Finding the biaxial strain in the (0001) plane that gives Cd2SnPb2Te5 (R3m) the wanted strain normal to the plane

I want to find the biaxial strain in the (0001) plane at which Cd2SnPb2Te5 (R3m) has a strain normal to the plane of 1.61 %, to within 0.20 %. The runs use PBEsol in VASP 6.6.1. The calculations can be set up at -1.5, -0.75, +0.75 and +1.5 %, and at no other settings.

At +1.5 % the result is -1.62 %. So far the result is too low. It is known that a crystal that is stretched in a plane usually gets thinner across it. That points to +0.75 % as the next setting, and it gives -0.81 %. A straight line through the last two runs reaches the target at about -1.49 %. The nearest available setting is -1.5 %, which gives 1.61 %. That is close enough to the target of 1.61 %, and the search stops after three runs.